The question was which of 13 crystals that contain arsenic had a minimum direct gap of 0.72 eV, within 0.07 eV. The minimum direct gap was calculated for one candidate at a time with PBE in FLEUR MaX-R8.1. Structural relaxation had been done beforehand with LDA.

For all candidates, the mean atomic mass was known beforehand:

| candidate | mean atomic mass (u) |
|---|---|
| SrAs2O6 (P-31m) | 37 |
| NaLi2As (Heusler) | 28 |
| GaAs (zinc blende) | 72 |
| Ga4AsP3 (P-4m2) | 56 |
| In2AsP (Pmn2_1) | 84 |
| Al2InSb2As (I-4m2) | 81 |
| CaBe2As2 (P-3m1) | 42 |
| Al2AsP (Pmn2_1) | 40 |
| Al2InAs3 (P3m1) | 66 |
| Al2AsP (P-4m2) | 40 |
| AlInAs2 (R3m) | 73 |
| AlGa2As3 (P3m1) | 65 |
| Ga5InAs3P3 (P3m1) | 65 |

In earlier results for crystals that contain arsenic, those with a higher mean atomic mass tended to have a smaller minimum direct gap. Candidates were chosen with this in mind.

The calculation for Al2InSb2As, the starting candidate, gave 0.49 eV. A candidate with a lower mean atomic mass was needed because the result was too low. AlInAs2, with 73 u, gave 0.72 eV. The search ended here, since this was the crystal that had been sought.